The density of Sn4Se3S5 (Cm) was to be brought to 4.781 g/cm³, within 0.004 g/cm³, by choosing the strain along [100] under uniaxial stress. Each run used MACE-MPA-0 in MACE. Runs were possible only at -1.6, -0.8, 0, +0.8 and +1.6 %.

The first run, at 0 %, gave 4.763 g/cm³. The value so far was too low. Since stretching a crystal usually lowers its density, the next run used -0.8 %, which gave 4.783 g/cm³. This was close enough to 4.781 g/cm³ to end the search. In total it took two runs.